### Choosing the strain along [100] under uniaxial stress that gives TiS3 (P2_1/m) a target uniaxial stress

At which strain along [100] under uniaxial stress does TiS3 (P2_1/m) reach a uniaxial stress of 1.35 GPa, within 0.30 GPa? This is answered with LDA calculations in VASP 6.6.1. Only the settings -2.4, -1.2, +1.2 and +2.4 % are available for calculation.

The first run, at -2.4 %, gives -3.68 GPa. The search has so far given a value that is too low. We used the fact that more stretching needs more tensile stress to choose the next setting. That setting is +1.2 %. The result is 1.51 GPa.

With 1.51 GPa, the run at +1.2 % meets the target of 1.35 GPa. The search used two runs. Exactly 1.35 GPa corresponds to about +1.09 % when interpolated between the runs.